Here is our question. Which of 10 crystals of three elements has a formation energy of −1.1607 eV/atom, within 0.0500 eV/atom? We calculate the formation energy for one candidate at a time, using PBE in VASP. Before we start, let us look at what is known. Earlier calculations provide the mean nearest-neighbour distance of each candidate. The table lists them.

```
candidate  structure  mean nearest-neighbour distance (Å)
Hg2AsF         P-6m2                               2.6507
PdPtGe2       Pmn2_1                               2.5130
InCuTe2         C2/m                               2.8697
SmAuSi        P4/nmm                               2.8178
Hf3Si3N8          R3                               1.8082
HfFeO3           R-3                               2.0561
YAlNi          P-62m                               2.6960
AgPS3           C2/m                               2.1577
HfTaN2          Pmmn                               2.2280
SrGaSi          Pmma                               2.7179
```

Earlier work on crystals of three elements gives us a hint. If the mean nearest-neighbour distance is larger, the formation energy is mostly higher as well. We follow this hint when choosing. Let us begin with PdPtGe2. Its formation energy is −0.4695 eV/atom. The target is lower than this. We move to a crystal with a smaller mean nearest-neighbour distance. That is AgPS3, at 2.1577 Å. The result is −0.1720 eV/atom. The result for AgPS3 moved away from the target. This goes against the rule of thumb. So the mean nearest-neighbour distance is not all that counts. We continue the search. Since that is too high, we pick Hf3Si3N8, whose mean nearest-neighbour distance is smaller at 1.8082 Å. Its result is −1.1480 eV/atom. That is a match. The crystal meets the target of −1.1607 eV/atom, and the search ends after three runs.